## The minimum direct gap of crystals that contain arsenic and the selection of a candidate

The search covered 14 crystals that contain arsenic, and the aim was a minimum direct gap of 1.24 eV, within 0.08 eV. The minimum direct gap was obtained for each candidate in turn with PBE+D3 in SIESTA. The crystal structures had been relaxed beforehand with PBEsol. The table below lists the mean atomic mass of the candidates, which was known before the search began.

\begin{tabular}{lr}
\hline
candidate & mean atomic mass (u) \\
\hline
Al5GaAs6 (Pmm2) & 55 \\
Al3InSb2As2 (C2) & 74 \\
Al3InAs2P2 (C2) & 51 \\
GaIn2As2P (Imm2) & 80 \\
Al3AsP2 (P3m1) & 36 \\
AlGaSbAs (Pmm2) & 73 \\
Al3Ga2InAs6 (Pm) & 65 \\
Ga5SbAs4 (Cm) & 77 \\
GaBSbAs (R3m) & 69 \\
Al8AsP7 (Cm) & 32 \\
Ga5SbAs4 (Imm2) & 77 \\
Ga8AsP7 (Cm) & 53 \\
Al3InAs2N2 (C2) & 47 \\
AlAs (zinc blende) & 51 \\
\hline
\end{tabular}

Among crystals that contain arsenic, a higher mean atomic mass had mostly gone with a smaller minimum direct gap in earlier results. The choice of candidates followed this trend.

Starting with Ga8AsP7, the calculation gave 1.02 eV. Too low a value led to Al3InAs2N2, whose mean atomic mass of 47 u was lower. The calculation gave 1.24 eV. With this, the crystal in question had been found, and the search concluded.